Which of 11 crystals of space group Cmc2_1 has a minimum direct gap of 4.1 eV, within 0.3 eV? Candidates are calculated one by one with PBE0@PBE in GPAW 26.7.0. The crystal structures used here had been relaxed with PBE. The table lists the known mean atomic mass of each candidate.

| candidate | mean atomic mass (u) |
|---|---|
| Cd3Se2S | 87.87 |
| SiAs2O5 | 32.24 |
| Zn3SO2 | 43.37 |
| Cs2Se3 | 100.55 |
| Al2BN3 | 17.80 |
| SrMgF4 | 31.32 |
| AlGa2P3 | 43.23 |
| GaIn2P3 | 65.38 |
| CaMgF4 | 23.40 |
| HfGeTe4 | 126.92 |
| GaIn2N3 | 56.90 |

Among crystals of space group Cmc2_1, earlier results link a higher mean atomic mass to a smaller minimum direct gap in most cases. The search uses this to pick the next candidate.

1. Starting point AlGa2P3, result 3.0 eV.
2. The result is below target, so SrMgF4, with a lower mean atomic mass of 31.32 u, is next. It gives 9.7 eV.
3. Result too high. Next candidate SiAs2O5, mean atomic mass 32.24 u, higher than before. Result 5.5 eV.

Search closed without a match. From the results so far and the selection rule, the wanted crystal should have a mean atomic mass between 32.24 u and 43.23 u, but none of the untried candidates falls in that range. Closest result: 3.0 eV for AlGa2P3.